Runs with PBE+D3 in SIESTA are used to find the biaxial strain in the (10-10) plane at which the band gap of AlGa3O6 (R3) equals 3.381 eV within 0.020 eV. Before these calculations, the crystal structures had been relaxed with PBEsol. Calculations are available only at the following settings: -1.6, -0.8, 0, +0.8 and +1.6 %.

A first calculation at 0 % yields 3.296 eV. Since the result is too low and one run cannot tell the direction, a second run follows at +0.8 %. It gives 3.178 eV.

The linear estimate from the last two runs is about -0.58 %. We take -0.8 %, the nearest setting available, and obtain 3.380 eV. With this value inside the tolerance, no further runs are needed.